A crystal with a set mean nearest-neighbour distance, sought among crystals of space group P-3m1

Among 8 crystals of space group P-3m1, one with a mean nearest-neighbour distance of 2.504 Å, within 0.010 Å, is to be found. Candidates are calculated one at a time with MACE-MPA-0 in MACE 0.3.16. Known in advance for all candidates is the mean atomic mass, given in the following table.

| candidate | mean atomic mass (u) |
|---|---|
| MnFe2Ni9 | 57.91 |
| Hf3CN2 | 95.92 |
| HfVAlC | 67.11 |
| Ce2O3 | 65.65 |
| CuPtS2 | 80.69 |
| HfTi2N3 | 52.71 |
| TiZnAg2O4 | 49.12 |
| NbMo2N3 | 54.47 |

Among crystals of space group P-3m1, a higher mean atomic mass has mostly gone with a larger mean nearest-neighbour distance in earlier results. The choice is guided by this. The search starts with HfVAlC, for which a mean nearest-neighbour distance of 2.294 Å is obtained. The value lies below the target. A higher mean atomic mass is therefore sought, and CuPtS2, at 80.69 u, gives 2.509 Å. This crystal matches the target, so the search is stopped. Total: two runs.